# Finding the pressure that gives Ga4As3P (Pm) the wanted volume per atom

This search concerns Ga4As3P (Pm). We want the pressure at which its volume per atom is 21.49 Å³, within 0.03 Å³. All runs use PBEsol+D3 in GPAW 26.7.0. The available settings are 0, 0.5, 1, 1.5 and 2 GPa. No other values can be used.

Run 1 is at 0 GPa. We get 22.02 Å³. The value so far is too high. Since pressure lowers the volume per atom, we move to 0.5 GPa. It gives 21.88 Å³. From the last two runs, a straight line points to about 1.89 GPa. We use 2 GPa, the nearest available setting. The result is 21.50 Å³. At 2 GPa we get 21.50 Å³. This meets the target of 21.49 Å³. It took three runs.

The table below lists all runs in the order in which they were made.

| pressure (GPa) | volume per atom (Å³) |
|---|---|
| 0 | 22.02 |
| 0.5 | 21.88 |
| 2 | 21.50 |